# Screening elemental crystals for a wanted basal-plane thermal expansion coefficient at 300 K

This search covers 13 elemental crystals and looks for a basal-plane thermal expansion coefficient at 300 K of 26.52 ×10⁻⁶/K within 2.00 ×10⁻⁶/K, using PET-OMAD-S as implemented in UPET for one candidate after another. Earlier calculations give the shear modulus for each candidate, as listed below.

```
candidate	shear modulus (GPa)
Mg (hcp)	19.6
Ir (hcp)	178.5
Lu (hcp)	27.2
Si (I4_1/amd)	46.3
Ag (P6_3/mmc)	44.4
Ir (R-3m)	208.1
Rh (R-3m)	154.2
Ag (hcp)	40.9
Na (hcp)	2.7
Sr (hcp)	6.2
Pb (hcp)	7.5
Ti (P6/mmm)	51.7
As (R-3m)	36.2
```

Earlier results for elemental crystals show that those with a higher shear modulus mostly have a smaller basal-plane thermal expansion coefficient at 300 K. We use this to guide the choice among the candidates.

Our first calculation is for Si: 3.92 ×10⁻⁶/K. The result is below the target. We move to a lower shear modulus and pick Na (2.7 GPa), which gives 50.42 ×10⁻⁶/K. A linear estimate from the last two results points to a shear modulus of about 25.1 GPa. The closest remaining candidate is Lu, at 27.2 GPa. It gives 8.38 ×10⁻⁶/K. A straight line through the last two results puts the target at a shear modulus of about 16.6 GPa. Of the candidates left, Mg comes nearest (19.6 GPa), and it gives 27.73 ×10⁻⁶/K. That is within the tolerance, so this is the crystal we were looking for.